Using Elk with PBEsol, we calculate the minimum direct gap of 9 crystals that contain lead, one at a time, looking for a value of 0.89 eV within 0.08 eV. The crystal structures had been relaxed with r2SCAN before these calculations were carried out.

Each candidate is listed below together with its mean atomic mass, which is known in advance.

| candidate | mean atomic mass (u) |
|---|---|
| PbS (rock salt) | 119.63 |
| HfPbO3 (R3m) | 86.74 |
| PbTe (rock salt) | 167.40 |
| HfTiPb2O6 (Fm-3m) | 73.68 |
| Cs2PbCl6 (Fm-3m) | 76.19 |
| PbTiO3 (cubic perovskite) | 60.61 |
| Pb2TeSe (P4mm) | 155.24 |
| LaAlPbO4 (I4mm) | 62.44 |
| Pb2SeS (P-4m2) | 131.36 |

To guide the choice, we rely on earlier results for crystals that contain lead: where the mean atomic mass is higher, the minimum direct gap is mostly smaller.

For HfPbO3, the first candidate, the calculated minimum direct gap is 2.94 eV. The result is above the target, so we move to a crystal with a higher mean atomic mass. We choose PbTe (167.40 u), which gives 0.73 eV. From a straight line through the two most recent results, we need a mean atomic mass of about 161.56 u. Pb2TeSe, with 155.24 u, is the closest of the remaining candidates and gives 0.48 eV. Contrary to the rule of thumb, Pb2TeSe takes us further from the target. Clearly the mean atomic mass does not decide everything, but we carry on. To bring the value up, we pick a crystal with a lower mean atomic mass: Pb2SeS, at 131.36 u. This gives 0.88 eV. This is the crystal we were looking for, so the search stops here.